Sequential PBE calculations in Quantum ESPRESSO are used to identify, among 10 films that contain selenium, a crystal with a maximum atomic spin moment of 3.31 μB within 0.10 μB.

For each candidate, the mean nearest-neighbour distance is available from earlier calculations and is given in the table below.

| candidate | crystal structure | film | mean nearest-neighbour distance (Å) |
|---|---|---|---|
| SrCo2SeC(100) | I4mm | 3.6 Å | 2.1174 |
| TiCrSe2(10-10) | P-3m1 | 9.5 Å | 2.5491 |
| CoAuSe4(010) | P2_1/c | 12.0 Å | 2.4413 |
| NaCrSeS(11-20) | R3m | 3.7 Å | 2.4661 |
| Ti3Se2O4(001) | – | 9 Å, Se at the surface | 1.9727 |
| Co3Se4(001) | C2/m | 5.4 Å | 2.2179 |
| CdNiSe2(11-20) | R3m | 6.1 Å | 2.3827 |
| Ti3Nb3Se2O10(100) | – | 10 Å, Se at the surface | 2.0421 |
| V2SeO3(100) | – | 9 Å, Se at the surface | 1.9437 |
| Fe2TeSe(11-20) | P-6m2 | 8.0 Å | 2.5231 |

Among films that contain selenium, previous calculations indicate that those with a larger mean nearest-neighbour distance mostly have a larger maximum atomic spin moment, which is used to select the next candidate.

The search starts with Co3Se4(001): 0.74 μB.

The last value lies below the target. Moving to a larger mean nearest-neighbour distance, Fe2TeSe(11-20) (2.5231 Å) is calculated, and 3.09 μB is obtained.

The result is too low. Next is a crystal with a larger mean nearest-neighbour distance: TiCrSe2(10-10), with 2.5491 Å. It gives 3.43 μB.

We find no crystal that meets the criterion. The expected mean nearest-neighbour distance lies between 2.5231 Å and 2.5491 Å, as inferred from the computed values and the rule used to select candidates. None of the candidates not yet computed has a mean nearest-neighbour distance in that range. The closest computed value, 3.43 μB, belongs to TiCrSe2(10-10).